The goal is an electron affinity of 5.025 eV, within 0.006 eV, for HfSe2 (CdI2 type). The setting to adjust is the number of layers, and each run uses PBE in GPAW. The crystal structures were relaxed beforehand with PBE+D3(BJ), a different method from the one used for these values. Keep in mind that calculations are possible at 1, 2, 3 and 4 layers only.

We start at 3 layers and obtain 5.063 eV. With the result above the target and only one run done, the direction is unclear. A run at 1 layer gives 4.953 eV. The target lies between the results at 1 layer and 3 layers, so the next run is at 2 layers, between the two. It gives 5.026 eV. That is close enough to 5.025 eV to lie within the tolerance, so the search stops after three runs.